Using PET-OMAD-S+D3(BJ) in UPET, we calculate the density of 12 crystals of two elements one at a time until one comes to 4.390 g/cm³, within 0.200 g/cm³.

We already have the mean atomic mass for all candidates. These values are listed here.

| candidate | structure | mean atomic mass (u) |
|---|---|---|
| ZnSe | wurtzite | 72.2 |
| Si3N4 | I-43d | 20.0 |
| AgI | rock salt | 117.4 |
| SeO3 | C2/m | 31.7 |
| CdSe | R3m | 95.7 |
| MoSe2 | R3m | 84.6 |
| SiC7 | P-43m | 14.0 |
| AlSb | zinc blende | 74.4 |
| LiBr | CsCl type | 43.4 |
| TeO3 | C2/m | 43.9 |
| GeO2 | Ima2 | 34.9 |
| ClF3 | Cmc2_1 | 23.1 |

We choose with a rule drawn from earlier results for crystals of two elements: a higher mean atomic mass mostly means a higher density.

The search begins with MoSe2, which gives 7.557 g/cm³.

Too high. The next candidate, Si3N4, has a lower mean atomic mass (20.0 u) and gives 3.510 g/cm³.

From a straight line through the last two results, the target should lie at a mean atomic mass of about 34.0 u. Among the remaining crystals, GeO2 is closest with 34.9 u. Its result is 3.123 g/cm³.

This is a step in the wrong direction: GeO2 departs from the target despite the rule of thumb. So the mean atomic mass does not decide everything, and we carry on. To bring the value up, we pick AlSb, whose mean atomic mass of 74.4 u is higher. This yields 4.380 g/cm³.

That matches 4.390 g/cm³ within the tolerance, so this crystal is the one sought, found after four runs.